Here the question is at what strain along a shortest lattice vector under uniaxial stress the minimum direct gap of Pt3TeSe4S (single layer) comes to 1.69 eV within 0.01 eV, and it is answered by HSE06@PBE calculations run in GPAW. All crystal structures were relaxed beforehand with PBEsol. Only the settings -0.8, 0, +0.8 and +1.6 % were accessible in the calculations.

A value of 1.61 eV is obtained in the first run, at 0 %. This is below the target, and since a single run does not show which direction to take, a second run follows at -0.8 %, giving 1.54 eV. A linear estimate from the last two points puts the target near +0.91 %, so the next run is at +0.8 %, the closest available setting. It yields 1.68 eV. This lies within the tolerance, so the search ends here.